LaH2 (fluorite): biaxial strain in the (001) plane required for a specified volume per atom

For LaH2 (fluorite), the biaxial strain in the (001) plane is varied until the volume per atom reaches 14.486 Å³ within 0.010 Å³. All runs use PBEsol in Quantum ESPRESSO. Only the settings -1.5, -1, -0.5 and 0 % are supported for runs.

At 0 %, the first run yields 14.608 Å³.

The result is too high, and because stretching a crystal usually gives it more volume, the search moves to -0.5 %. This run gives 14.545 Å³.

The linear estimate from the last two runs is about -0.97 %. The run at -1 %, the closest available setting, gives 14.482 Å³.

That lies within the tolerance, which ends the search.

The following table records every run in the sequence in which it was carried out.

```
strain (%),volume per atom (Å³)
0,14.608
-0.5,14.545
-1,14.482
```